The in-plane stress of ZnPt (P4/mmm) as a function of the biaxial strain in the (001) plane

Which biaxial strain in the (001) plane brings the in-plane stress of ZnPt (P4/mmm) to -1.75 GPa, within 0.30 GPa, was established by successive PET-OMat-S calculations with UPET. Only the settings -2, -1, +1 and +2 % can be examined, as the runs are restricted to these values.

The first calculation, at +2 %, gives 3.13 GPa. Because more stretching needs more tensile stress, a result that is too high points to the side of the range where -1 % lies, and the run at that setting gave -1.83 GPa. This lies within the tolerance, and the search ended there. Exactly -1.75 GPa would correspond, by interpolation between the runs, to roughly -0.95 %.